Question: which of 10 crystals of space group Immm that contain oxygen has a Young's modulus of 63.32 GPa, within 10.00 GPa? The Young's modulus is calculated with rigid-ion Morse in LAMMPS, one candidate at a time.

From earlier calculations, the candidates have the following values of mean nearest-neighbour distance.

<table>
<tr><th>candidate</th><th>mean nearest-neighbour distance (Å)</th></tr>
<tr><td>TiSi2GeO8</td><td>1.838</td></tr>
<tr><td>SrCa2O3</td><td>2.364</td></tr>
<tr><td>SiGe2SnO8</td><td>1.870</td></tr>
<tr><td>Mg4ZnO5</td><td>2.106</td></tr>
<tr><td>TiSiSn2O8</td><td>1.892</td></tr>
<tr><td>Zr2GeSnO8</td><td>1.969</td></tr>
<tr><td>BaSr4O5</td><td>2.571</td></tr>
<tr><td>Ti2GeSnO8</td><td>1.939</td></tr>
<tr><td>Ti2SiGeO8</td><td>1.868</td></tr>
<tr><td>Si3GeO8</td><td>1.824</td></tr>
</table>

For crystals of space group Immm that contain oxygen, earlier results indicate that the Young's modulus is mostly lower where the mean nearest-neighbour distance is larger. The search uses this to decide which candidate to try.

The first candidate is TiSi2GeO8. Its Young's modulus is 343.15 GPa.

Above the target. A larger mean nearest-neighbour distance is needed, so SrCa2O3 comes next, with 2.364 Å. Its result is 67.63 GPa.

That matches 63.32 GPa. Search done after two runs.